**Screening crystals of space group F-43m that contain oxygen for a target density**

Using PET-OMat-S in UPET, we calculate the density of 9 crystals of space group F-43m that contain oxygen one by one until we find a density of 7.264 g/cm³ within 0.100 g/cm³.

For each candidate we already have the mean atomic mass, which is shown here.

```
candidate,mean atomic mass (u)
BaSrMgReO6,53.15
KClO4,23.09
RbSrLaTeO6,53.56
SrCaHfBiO6,61.12
ZnCr4CoO8,32.88
MgSc4ZnO8,28.39
LiHfTiBiO6,53.83
BaNaZrBiO6,55.65
LaMgTlMoO6,55.95
```

Previous results for crystals of space group F-43m that contain oxygen indicate that the density is mostly higher when the mean atomic mass is higher. That helps us choose among the candidates.

We start with BaSrMgReO6 and obtain 6.687 g/cm³. The result is below target, so LaMgTlMoO6, with a higher mean atomic mass of 55.95 u, is next. It gives 7.195 g/cm³. We have found the crystal we were looking for, after two runs.